**On the biaxial strain in the (001) plane required for a prescribed maximum zone-centre phonon frequency without LO shift of ZrSiS (P4/nmm)**

For ZrSiS (P4/nmm), the biaxial strain in the (001) plane is sought that yields a maximum zone-centre phonon frequency without LO shift of 370 cm⁻¹, with a tolerance of 2 cm⁻¹. Answers are obtained from LDA calculations carried out with GPAW. Runs could be performed exclusively at -1, -0.5, 0, +0.5 and +1 %, and no intermediate settings were considered.

At −0.5 %, the first result is 381 cm⁻¹. The result exceeds the target. As the direction of the dependence is not yet known, a further run at 0 % is performed, yielding 370 cm⁻¹. This falls within the tolerance, and the search is accordingly concluded.